Using pressure to adjust the mean nearest-neighbour distance of Sn (diamond)

Our task is to find the pressure that brings the mean nearest-neighbour distance of Sn (diamond) to 2.80 Å, within 0.01 Å. Each trial is a calculation with AM05, run in VASP 6.6.1. The available settings are limited to 0, 2, 4 and 6 GPa. Other settings cannot be computed.

A first calculation at 0 GPa gives 2.84 Å.

Here the result is too high. Since pressure usually brings the atoms closer together, we can tell where to look rather than guess. The next run uses 4 GPa, and it yields 2.76 Å.

From the last two points, a straight line predicts the target at roughly 2.0 GPa. At 2 GPa, the nearest available setting, we get 2.80 Å.

This meets the target of 2.80 Å within the tolerance. The search took three runs.